Matching a target bulk modulus within crystals that contain lutetium

Which of 9 crystals that contain lutetium reaches a bulk modulus of 103.50 GPa? A deviation of up to 3.00 GPa is accepted. The candidates are calculated one after the other, using MACE-MPA-0 in MACE 0.3.16.

The following table gives the mean nearest-neighbour distance of the candidates. These values come from earlier calculations.

```
candidate              mean nearest-neighbour distance (Å)
LuBi2ClO4 (P4/mmm)                                    2.40
CaLu2CrO6 (R-3)                                       2.03
LuNiBi (half-Heusler)                                 2.77
LaLuBiAs (R3m)                                        3.02
LuAg (CsCl type)                                      3.09
LuMgNO (P4/mmm)                                       2.22
La2LuAlO6 (Pm)                                        2.04
Lu3ScS4 (Pm-3m)                                       2.68
LuIn2BiO6 (P-3m1)                                     2.17
```

Guide for the search: earlier results for crystals that contain lutetium. In these, the bulk modulus is mostly lower where the mean nearest-neighbour distance is larger.

1. The first calculation is for LuMgNO. The result is 181.79 GPa.
2. Too high. The next pick is LuAg, whose mean nearest-neighbour distance is larger, at 3.09 Å. It gives 75.60 GPa.
3. A straight line through the last two results puts the target at a mean nearest-neighbour distance of about 2.86 Å. Among those left, LuNiBi comes nearest, at 2.77 Å. It gives 95.10 GPa.
4. A linear estimate from the last two results gives a mean nearest-neighbour distance of about 2.63 Å. The closest remaining candidate is Lu3ScS4, with 2.68 Å. Its result is 104.29 GPa.

The tolerance is met. This crystal is the result of the search.